Which of the crystals that contain phosphorus has the wanted density

This part records a search among 13 crystals that contain phosphorus for a density of 4.1 g/cm³, within 0.3 g/cm³. Each candidate was calculated on its own with PBE in VASP.

Each candidate is listed below with its mean atomic mass, known in advance.

```
candidate,mean atomic mass (u)
AlGa3As3P (Cm),61
CdPt5P (P4/mmm),160
Ga7As5P2 (R3m),66
CoNiPI (P3m1),69
B5SbAs2P2 (I-4m2),39
In2PN (Pmc2_1),69
Ca4Bi2PN (Amm2),78
YNi2P2C (I4/mmm),47
Li3LaAsP (P3m1),44
AlGa6InP8 (Pm),50
Al4GaIn2P7 (Imm2),45
BaAu4P2 (R-3m),141
Ga4SbAsP2 (Cm),67
```

Earlier results show that, among crystals that contain phosphorus, a higher mean atomic mass mostly goes with a higher density. This guided which candidate I tried next.

I started with Ca4Bi2PN, whose density came out as 4.8 g/cm³. The value lies above the target, so I went on to CoNiPI, whose mean atomic mass is lower (69 u). It gave 5.4 g/cm³. With CoNiPI the value moved away from the target, which the rule of thumb did not predict. The mean atomic mass is not the whole story, and I continued. To bring the value down, I turned to a crystal with a lower mean atomic mass. That was AlGa3As3P, at 61 u, which gave 4.5 g/cm³. The last two results place the target at a mean atomic mass of about 57 u on a straight line. Nearest among the remaining crystals is AlGa6InP8 (50 u), which gave 3.9 g/cm³. That matches the target of 4.1 g/cm³ within the tolerance, which makes this crystal the one sought. The search took four runs.